Calculations with MACE-MPA-0 in MACE are used to determine the biaxial strain in its plane at which Sb2TeSe2 (single layer) attains a mean nearest-neighbour distance of 2.9284 Å, to within 0.0008 Å. It should be kept in mind that the available settings are restricted to 0, +0.75, +1.5 and +2.25 %, and no calculation can be performed between or beyond them.

We begin at +0.75 %, where the calculation gives 2.9338 Å. It is known that stretching a crystal usually moves its atoms apart. With the current value too high, this fixes the side on which the search must continue, and the run with 0 % returned 2.9285 Å. This lies within the tolerance, and the search ends here.